Goal: a surface energy of 2.1 J/m², to within 0.1 J/m². The candidates are 12 films with (110) faces. r2SCAN calculations in GPAW are run for one at a time. Each candidate has a known mean nearest-neighbour distance. These values come from earlier calculations and are listed below.

| candidate | crystal structure | film | mean nearest-neighbour distance (Å) |
|---|---|---|---|
| AlP(110) | zinc blende | 13.5 Å | 2.3475 |
| GaAs(110) | zinc blende | 12.1 Å | 2.4425 |
| LiMgAs(110) | half-Heusler | 4.4 Å | 2.5798 |
| TlCuSe2(110) | I-42d | 6.2 Å | 2.4137 |
| Cs2IBr(110) | P4/mmm | 6.2 Å | 3.7063 |
| AlAs(110) | zinc blende | 8.0 Å | 2.4315 |
| BP(110) | zinc blende | 20.8 Å | 1.9488 |
| BeSiAs2(110) | I-42d | 15.1 Å | 2.2698 |
| KHg2(110) | Imma | 6.5 Å | 3.1999 |
| SrB6(110) | Pm-3m | 5.9 Å | 1.8536 |
| Ga2GeS(110) | I-42d | 11.9 Å | 2.4073 |
| Li2Se(110) | antifluorite | 12.8 Å | 2.5549 |

For films with (110) faces, earlier results help. When the mean nearest-neighbour distance is larger, the surface energy is mostly lower. The choice follows this trend.

First up: AlAs(110), with a surface energy of 0.8 J/m². Too low. We move to a smaller mean nearest-neighbour distance and pick SrB6(110) (1.8536 Å). The result is 2.9 J/m². By a straight line through the last two points, the target needs a mean nearest-neighbour distance near 2.0738 Å. BP(110) is closest, at 1.9488 Å, and gives 2.1 J/m². That is close enough to 2.1 J/m². The search ends after three runs.